Which of 11 crystals of space group Pm has a minimum direct gap of 0.262 eV, within 0.040 eV? We calculated the minimum direct gap with r2SCAN in VASP, one candidate at a time. Before these calculations, the structures were relaxed with rev-vdW-DF2.

Below, the candidates are listed with their known mean atomic mass.

```
candidate    mean atomic mass (u)
Ge3SnS4                        58
Ge4Te3S                        88
GeBiSbTe4                     131
Ge2BiSb3Te8                   124
Mg2CdSn5O8                     55
Mo4Te6SeS                     105
Pb8TeSe5S2                    140
Ge4TeSe2S                      76
WTeS                          114
ZrSn3S8                        59
TiSn3S8                        55
```

Earlier results for crystals of space group Pm show that those with a higher mean atomic mass mostly have a smaller minimum direct gap. We used this to guide the choice.

1. We began with ZrSn3S8, which gives 1.007 eV.
2. The result exceeds the target. Ge2BiSb3Te8, with its higher mean atomic mass of 124 u, gives 0.233 eV.

The result lies within the tolerance. This crystal is the one sought for a target of 0.262 eV, found after two runs.